At which share of Nb replaced by Ta does the bulk modulus of Nb (bcc) reach 154 GPa, to within 2 GPa? Calculations with PET-OMAD-S in UPET can answer that. Runs are possible at 0, 25, 50, 75 and 100 %, and at no other settings.

To begin with, a calculation at 75 % yields 169 GPa.
That is too high, and one run does not show which way to go, so a second run is made at 50 %. It gives 160 GPa.
Going by a straight line through the last two runs, the target should be near 33 %. The nearest setting, 25 %, produces 154 GPa.
At 25 %, with 154 GPa, the target of 154 GPa is reached within the tolerance.

Here are all of those runs side by side, in the order in which they were carried out.

```
share replaced (%)	bulk modulus (GPa)
75	169
50	160
25	154
```